We seek the pressure at which NaIO4 (I4_1/a) has a minimum direct gap of 1.904 eV, to within 0.008 eV, and determine it with PBE calculations in Quantum ESPRESSO. We are restricted to the settings 0, 3, 6 and 12 GPa, since these are the only ones for which calculations can be run.

A first calculation at 6 GPa yields 1.866 eV. That lies below the target, but from one point we cannot yet tell the direction. A second run at 3 GPa gives 1.907 eV.

The result meets the target of 1.904 eV within the tolerance, which ends the search after two runs. An interpolation between the runs places the exact value of 1.904 eV at about 3.22 GPa.